## Share of Se replaced by Sb needed to reach a target lattice parameter b for GeSeS (Cc)

At which share of Se replaced by Sb does the lattice parameter b of GeSeS (Cc) reach 8.00 Å, within 0.03 Å? Calculations with PBEsol in VASP answer this. At settings other than 0, 8.33, 12.5 and 25 %, no runs can be done.

At 0 %, the first run gives 8.11 Å. Too high: that was the outcome of the first run, made at the end of the available range. With the search now confined to one side, 8.33 % is tried next and gives 7.98 Å. This falls within the tolerance, so the search for 8.00 Å ends with two runs.